In this example we had 12 crystals of three elements and wanted to find one with a band gap of 5.165 eV, within 0.200 eV. We calculated the band gap with HSE06 in the unnamed code, one candidate at a time. As a first step, done beforehand, the crystal structures had been relaxed with r2SCAN. We already had the mean atomic mass of all candidates, as shown in the table below.

| candidate | structure | mean atomic mass (u) |
|---|---|---|
| CaMoO4 | I4_1/a | 33 |
| Cu4AuSn | F-43m | 95 |
| GeSn4Te5 | R-3m | 119 |
| MgZn2Cu | P4/mmm | 55 |
| AuRhSn2 | P-3m1 | 134 |
| In4As3P | P-43m | 89 |
| CuPt4Ir | I422 | 173 |
| NaPN2 | I-42d | 20 |
| YCuO2 | R-3m | 46 |
| InPd6Sn | Fm-3m | 109 |
| In6As5P | Cm | 91 |
| Mg4NiO5 | C2/m | 24 |

We used a trend seen in earlier results for crystals of three elements: those with a higher mean atomic mass mostly had a smaller band gap. This guided which candidate we picked.

We started with Cu4AuSn. Its band gap was 0.000 eV.

Since the value was too low, the next candidate needed a lower mean atomic mass. We took NaPN2 (20 u), which gave 6.165 eV.

We drew a straight line through the last two results. It reached the target at a mean atomic mass of about 32 u, so we took CaMoO4, the closest remaining candidate at 33 u. It gave 4.885 eV.

A straight line through the last two results put the target at a mean atomic mass of about 30 u. Of the candidates left, Mg4NiO5 came nearest (24 u), and it gave 5.272 eV.

This crystal met the target of 5.165 eV within the tolerance, so we stopped.